This search looks for the strain along [100] under uniaxial stress that gives Mg2SeS (P-4m2) a band gap of 3.764 eV, within 0.007 eV. All runs use HSE06 in VASP 6.6.1. The choice is limited to -3, -2, -1 and 0 %. Runs at other settings are not possible.

The first run is at 0 %. It gives 3.837 eV.

An extreme setting was used for the first run. The value it gave was too high. The search can only move one way from there. -1 % came next. It gave 3.801 eV.

By a straight line through the last two results, the target lies near -2.0 %. -2 % is the closest setting available. It yields 3.759 eV.

The target was 3.764 eV. This result is within the tolerance. No further runs are needed.